### Finding the biaxial strain in the (001) plane that gives NiRuGe2 (P4/mmm) a chosen mean nearest-neighbour distance

The question is this. At which biaxial strain in the (001) plane does the mean nearest-neighbour distance of NiRuGe2 (P4/mmm) reach 2.6319 Å, within 0.0010 Å? We answer it with calculations using SevenNet-0 in SevenNet. Only a fixed set of settings can be run: -1.5, 0, +1.5 and +3 %.

We start at 0 %. The result is 2.6212 Å. Here the result is too low. Since stretching a crystal usually moves its atoms apart, we can tell where to look rather than guess. The next run uses +1.5 %, and it yields 2.6313 Å. That value is near enough to the target, so we stop after two runs.